This search targets a density of 2.52 g/cm³, within 0.01 g/cm³, for CaS (rock salt). The variable is the biaxial strain in the (111) plane, and PET-OMat-S calculations in UPET 0.3.1 supply each value. Runs are available at -1.2, 0, +1.2 and +2.4 % and at no other settings.

We begin at -1.2 % and obtain 2.61 g/cm³.

The search now has a value that is too high. Because stretching a crystal usually lowers its density, it turns to +1.2 %, and this run produces 2.52 g/cm³.

With this result inside the tolerance, the search concludes.